# Tuning the Debye temperature of ScN (rock salt) by share of Sc replaced by In

The question for this entry: at which share of Sc replaced by In does the Debye temperature of ScN (rock salt) reach 615.1 K, within 20.0 K? We answer it with PET-OMAD-S calculations in UPET 0.3.1. Runs are possible only at 0, 25, 50, 75 and 100 %.

We start at 0 % and get 896.1 K. With the first run at an end of the range and its value too high, there is just one side left to search. Next in line is 25 %, giving 727.0 K. The linear estimate from the two latest results is about 42 %. At 50 %, the nearest available setting, the result is 609.7 K. The result lies within the tolerance, and we stop the search at this point.